### Searching crystals that contain gold for a given longitudinal speed of sound

So we have 12 crystals that contain gold to pick from. Target longitudinal speed of sound: 3.145 km/s, tolerance 0.080 km/s. Calculations are MACE-MPA-0+D3(BJ) in MACE, one crystal at a time. First, the mean nearest-neighbour distance of each candidate. These come from earlier calculations.

| candidate | structure | mean nearest-neighbour distance (Å) |
|---|---|---|
| NbAu3Te3Se | R3m | 2.595 |
| CsLaAu4O8 | I-4 | 2.119 |
| NaLaAu4O8 | I-4 | 2.100 |
| AlGaAu2O4 | R-3m | 2.007 |
| In2CuAuO4 | C2/m | 2.012 |
| Rb3AuO2 | R-3c | 2.461 |
| Au2HgSiTe4 | I-42m | 2.632 |
| ZrCdAu6S6 | R3 | 2.404 |
| LaAlAu2O4 | C2/m | 2.022 |
| KLaAu4O8 | I-4 | 2.108 |
| NbAu3Se4 | P-43m | 2.561 |
| LiAuO | I4/mmm | 1.995 |

For crystals that contain gold, a larger mean nearest-neighbour distance mostly goes with a lower longitudinal speed of sound. That is what earlier results show. So it guides our choice.

We start with NbAu3Te3Se. Its longitudinal speed of sound comes out at 2.435 km/s. Too low. So next we want a smaller mean nearest-neighbour distance. That's ZrCdAu6S6, at 2.404 Å. It gives 2.466 km/s. Below target. Next is CsLaAu4O8, whose mean nearest-neighbour distance is smaller, at 2.119 Å. We get 3.936 km/s. That was three runs in total. Put the results next to the search rule and we get a window for the mean nearest-neighbour distance, from 2.119 Å to 2.404 Å. None of the untried crystals fits in that window. The nearest value we saw was for ZrCdAu6S6: 2.466 km/s.